One candidate at a time, PBE calculations in VASP give the ionisation energy of 10 films with (11-20) faces, until one reaches 4.80 eV within 0.05 eV. The table lists the band gap of every candidate, taken from earlier calculations.

| candidate | crystal structure | film | band gap (eV) |
|---|---|---|---|
| GaSb(11-20) | wurtzite | 8.8 Å | 0.9 |
| NaYF4(11-20) | R-3m | 5.9 Å | 5.9 |
| InCuO2(11-20) | R-3m | 6.7 Å | 0.3 |
| ScCuS2(11-20) | P3m1 | 7.5 Å | 1.4 |
| Hg2TeSe(11-20) | R3m | 6.9 Å | 0.7 |
| AlInAs2(11-20) | R3m | 8.4 Å | 1.2 |
| Zn2TeS(11-20) | R3m | 4.1 Å | 2.6 |
| In4CdAs4S(11-20) | R3m | 4.3 Å | 1.5 |
| CdHgTeS(11-20) | P3m1 | 8.9 Å | 1.1 |
| AlInHgO4(11-20) | R3m | 6.7 Å | 1.1 |

Among films with (11-20) faces, a larger band gap has mostly gone with a higher ionisation energy in earlier results, and the search uses this.

First comes In4CdAs4S(11-20), whose ionisation energy is 5.19 eV. Since the value exceeds the target, Hg2TeSe(11-20) follows, with a smaller band gap of 0.7 eV. It yields 5.15 eV. To lower the result, we choose InCuO2(11-20), whose band gap of 0.3 eV is smaller. The calculation gives 4.77 eV. This crystal is therefore the one sought, and the search ends after three runs.